For MoS2 (R3m), the volume per atom should reach 17.356 Å³, give or take 0.040 Å³. The setting varied is the biaxial strain in the (0001) plane, and each run uses PBE+D3(BJ) in VASP 6.6.1. Runs are available only at the following settings: -1.5, -0.75, 0, +0.75 and +1.5 %.

The first run, at 0 %, gives 17.169 Å³. The value so far is too low. Since stretching a crystal usually gives it more volume, the next setting to try is +0.75 %, and it gives 17.358 Å³. The result lies within the tolerance, and the search is finished. An interpolation between the runs puts the point of exactly 17.356 Å³ at about +0.742 %.